To find the thickness of a film with (110) faces that gives HgTe (zinc blende) a minimum direct gap of 0.299 eV (within 0.040 eV), I ran Quantum ESPRESSO with PBE at several settings. We can only run it at 4.7, 7.1, 9.4 and 11.8 Å.

First I tried 7.1 Å. The result was 0.678 eV. The value was too high. With one point I didn't know the direction, so I tried 11.8 Å. That gave 0.326 eV. This lies within the tolerance of the target. The search took two runs.